Among 14 crystals of space group Amm2, we look for one with a shear modulus of 22.1 GPa, within 3.0 GPa. Each candidate is calculated in turn with SevenNet-l3i5 in SevenNet 0.13.0.

Earlier calculations give the volume per atom of each candidate:

| candidate | volume per atom (Å³) |
|---|---|
| Zn3CdTe2SeS | 27.179 |
| Ba2SrZr3O9 | 15.223 |
| Sr2HfTiO6 | 13.449 |
| Mg5ZnAl2 | 19.866 |
| KZr2AlO6 | 18.856 |
| Y2V2AlSb | 22.018 |
| RbB3C5 | 14.823 |
| Hf2Co4SiGe3 | 14.307 |
| Mn2SeSO8 | 13.310 |
| K2NaLiTa4O12 | 12.935 |
| Mn2Fe2Ni11Pd | 11.438 |
| Nb2WCN2 | 11.004 |
| TiNbAl4 | 16.123 |
| Mg2CrMoO8 | 13.312 |

Previous work on crystals of space group Amm2 shows that their volumes per atom and shear moduli mostly move in opposite directions, which guides the selection. The first candidate is Ba2SrZr3O9, with a shear modulus of 61.4 GPa. This is too high, so a crystal with a larger volume per atom is next: Mg5ZnAl2, with 19.866 Å³. It gives 8.7 GPa. A straight line through the last two results puts the target at a volume per atom of about 18.685 Å³. Of the remaining candidates, KZr2AlO6 comes nearest, with 18.856 Å³, and it gives 23.9 GPa. The search stops here, since this crystal meets the requirement. It took three runs.